A screen of crystals of space group I-4 by band gap

The aim is to find, among 10 crystals of space group I-4, a crystal whose band gap is 2.0 eV to within 0.1 eV. Candidates were calculated one after another using r2SCAN in GPAW 26.7.0. The table below gives, for each candidate, the volume per atom obtained in earlier calculations.

\begin{tabular}{lr}
\hline
candidate & volume per atom (Å³) \\
\hline
KGa2AuTe4 & 33.1 \\
NaAl2AgTe4 & 32.4 \\
CaAl2S4 & 23.2 \\
Al2CdSe4 & 26.0 \\
Ga4SiGeSe2 & 23.6 \\
NaSrLiGeS4 & 22.3 \\
In2CdSe4 & 29.2 \\
SnSiO4 & 17.8 \\
AlGaAg2Te4 & 30.6 \\
Ga2CdSe4 & 26.1 \\
\hline
\end{tabular}

Within crystals of space group I-4, the volume per atom and the band gap have mostly moved in opposite directions in earlier results, those with a larger volume per atom having a smaller band gap. The next candidate is chosen accordingly.

Starting with In2CdSe4, the result is 1.4 eV.

The next candidate is Ga2CdSe4, selected for its smaller volume per atom of 26.1 Å³, since the previous value was too low. Its result is 1.9 eV.

This crystal meets the target within the tolerance and is the one sought.